**Crystals of three elements: looking for a given minimum direct gap**

We are looking for a crystal among 16 crystals of three elements whose minimum direct gap is 3.56 eV, give or take 0.20 eV. Each candidate is calculated separately with r2SCANh in VASP. The geometries come from an earlier relaxation with PBE. The table below lists the mean atomic mass of each candidate, which is already known.

| candidate | structure | mean atomic mass (u) |
|---|---|---|
| AlGa2Sb3 | P6_3mc | 89 |
| HfTi3O8 | C2/m | 38 |
| ZrSiO4 | Cmmm | 31 |
| Sc2PbSe4 | Pnma | 88 |
| Cd4Te3Se | R3m | 114 |
| ZrSiO4 | P-42_1m | 31 |
| ScInO3 | P6_3/mmc | 42 |
| CdHg4S5 | I-4m2 | 108 |
| MgCdTe2 | P-4m2 | 98 |
| GaCuO2 | P6_3/mmc | 41 |
| SiGeO4 | Fmmm | 27 |
| Ba2MgF6 | P-3m1 | 46 |
| CuScO2 | P6_3/mmc | 35 |
| SiGeO4 | P-42_1m | 27 |
| GaIn3N4 | P-43m | 59 |
| SrTiO3 | cubic perovskite | 37 |

The choice is guided by what earlier results show for crystals of three elements: where the mean atomic mass is higher, the minimum direct gap is mostly smaller.

The first candidate is ZrSiO4 (P-42_1m), and its minimum direct gap comes out as 4.13 eV.

We are above the target. The next crystal, GaCuO2, has a higher mean atomic mass (41 u) and gives 3.01 eV.

Since the result is too low, the next candidate should have a lower mean atomic mass. We take CuScO2 (35 u) and get 3.45 eV.

This crystal meets the target of 3.56 eV within the tolerance, so we stop after three runs.